I wanted to find the pressure at which the minimum optical phonon frequency of RuS2 (Pa-3) reaches 176 cm⁻¹, within 1 cm⁻¹, using r2SCAN calculations in VASP. My runs are restricted to a fixed set of settings, namely 0, 3, 6 and 9 GPa.

Starting point: 3 GPa, result 180 cm⁻¹.

The value is above the target. To find the direction, I tried 0 GPa, which gave 176 cm⁻¹. The result lies within the tolerance of the target, so no further runs are needed.